Goal: a maximum zone-centre phonon frequency without LO shift of 639.60 cm⁻¹, within 20.00 cm⁻¹, among 11 crystals of space group R-3m. One candidate per run, calculated with SevenNet-0 in SevenNet 0.13.0.

The mean atomic mass of each candidate is already known:

\begin{tabular}{lr}
\hline
candidate & mean atomic mass (u) \\
\hline
AlAuO2 & 63.99 \\
Nb2Mn3Mo & 74.43 \\
LuAgF4 & 59.81 \\
Zr3NbO8 & 41.21 \\
K2Al2SO3 & 26.53 \\
TiCo2RuSi4 & 47.39 \\
Fe2NiRu & 67.86 \\
CaZr4O8 & 41.00 \\
Sc3Zn2AlO8 & 30.04 \\
In2PTe & 97.05 \\
NaCrTe2 & 82.55 \\
\hline
\end{tabular}

Among crystals of space group R-3m, earlier results show that a higher mean atomic mass mostly goes with a lower maximum zone-centre phonon frequency without LO shift. This guides the choice of candidates.

Run 1: K2Al2SO3, giving 971.05 cm⁻¹.

This is too high, so the next candidate has a higher mean atomic mass: LuAgF4, with 59.81 u. It gives 435.87 cm⁻¹.

A straight line through the last two results puts the target at a mean atomic mass of about 47.14 u. Of the remaining candidates, TiCo2RuSi4 comes nearest (47.39 u) and gives 390.13 cm⁻¹.

For TiCo2RuSi4, the result moved the wrong way despite its mean atomic mass, so the rule of thumb is not exact. The search goes on. Since the value is too low, the next candidate is Sc3Zn2AlO8, whose mean atomic mass is lower (30.04 u). Result: 629.09 cm⁻¹.

This crystal is the match, found after four runs.